The task is to find the share of Ba replaced by Sr at which Ba (bcc) has a lattice parameter a of 4.8245 Å. A result within 0.0100 Å counts. We use PBEsol in VASP. Keep in mind that we cannot pick any setting we like. Runs exist for 0, 25, 50, 75 and 100 % and nothing else.

We begin with a run at 0 %. It returns 4.8810 Å. We started at the extreme setting. The value was too high. So we can only move in one direction, and 25 % comes next. It gives 4.8294 Å. That is within the tolerance, so the search ends.